The question here is at which strain along [1-100] under uniaxial stress the volume per atom of PtSi5SnC5 (P3m1) reaches 12.478 Å³, within 0.009 Å³. Calculations with PBEsol in VASP are used to answer it. Only the settings 0, +0.8, +1.6 and +2.4 % were available for the runs.

The first run, at 0 %, gives 12.300 Å³.

It is known that stretching a crystal usually gives it more volume. With the present value too low, the next run therefore uses +1.6 %, which yields 12.417 Å³.

Linear estimation from the last two runs gives about +2.43 %. Of the available settings, +2.4 % lies nearest, and it yields 12.476 Å³.

This is within the tolerance, so the search ends here.